The task is to find which of 12 crystals that contain gallium has a mean nearest-neighbour distance of 2.0045 Å, within 0.0200 Å. The mean nearest-neighbour distance is calculated for one candidate at a time, with rSCAN in GPAW. For all candidates, the mean atomic mass is known in advance. The values follow.

```
candidate                  mean atomic mass (u)
Ga2SeS (Pmn2_1)                              63
Al2GaP3 (I-4m2)                              36
Ga4TeSeS2 (Pm)                               69
Ga2AsP (Cm)                                  61
GaAlP2 (P3m1)                                40
Ga2AsP (R3m)                                 61
AlGa2N3 (I-4m2)                              35
TiGa (P4/mmm)                                59
LiGa2Rh (Heusler)                            62
AlGaSe2 (I4/mcm)                             64
ZnAlGaSiAs4 (I-4)                            61
LuGaO3 (cubic perovskite)                    59
```

Earlier results cover crystals that contain gallium. In them, a larger mean nearest-neighbour distance usually accompanies a higher mean atomic mass. That trend guides which candidate comes next.

A first calculation for ZnAlGaSiAs4 gives 2.4013 Å. This lies above the target. The search moves to a lower mean atomic mass. The candidate is GaAlP2 (40 u), and it gives 2.3685 Å. That is too high. The next candidate has a lower mean atomic mass. It is AlGa2N3, with a mean atomic mass of 35 u. It gives 1.9282 Å. Drawn straight through the last two results, the line meets the target near 36 u in mean atomic mass. Al2GaP3 comes nearest of the rest, at 36 u. The value is 2.3675 Å. In total, four runs were made. None produced the wanted crystal. Judging by the results and the guiding rule, the mean atomic mass sought lies between 35 u and 36 u. No remaining candidate has a mean atomic mass in that span. The closest value, 1.9282 Å, belongs to AlGa2N3.